Here we search 12 crystals of space group Cmmm for a Debye temperature of 663.43 K, to within 10.00 K. Each candidate is calculated in turn with PET-OMat-S, using UPET. Here is the volume per atom for each candidate, taken from earlier calculations.

```
candidate  volume per atom (Å³)
NbCo2Mo                    13.5
AlMo2B2                    11.1
In3CoNi2                   17.5
CrNi5                      10.9
TaV4CrO12                  10.7
MgCoF4                     11.7
MnFe2Co3                   11.7
NbWSi2Ge2                  15.1
ZrHfTi2N2                  14.1
MgTa2O6                    11.8
Fe4Co3Pt                   12.2
LaIn2Ni                    24.1
```

For crystals of space group Cmmm, earlier data suggest the volume per atom and the Debye temperature mostly move in opposite directions: a larger volume per atom usually means a lower Debye temperature. This steers the search. For the first candidate, In3CoNi2, the calculated Debye temperature is 305.88 K. Since the value falls short, we turn to CrNi5, with a smaller volume per atom of 10.9 Å³. The result is 497.60 K. The result is below the target. Moving to a smaller volume per atom, we try TaV4CrO12 (10.7 Å³), which gives 657.76 K. This crystal fits the target, and the search ends here.